The aim is to find the strain along [001] under uniaxial stress at which the uniaxial stress of Mg2SiSnN4 (I-4) comes to 1.54 GPa, within 0.10 GPa, using PBE calculations in the unnamed plane-wave code. The accessible settings are limited to -1.6, -0.8, +0.8 and +1.6 %, and no intermediate values can be run.

The first run, at −1.6 %, gives −1.31 GPa. So far the result is too low, and more stretching needs more tensile stress. This points to +0.8 % as the next setting, which yields 0.73 GPa. From a linear estimate through the last two runs, the target lies near +1.75 %. The run at +1.6 %, the closest available, gives 1.51 GPa. This is within the tolerance of the target, and the search ends.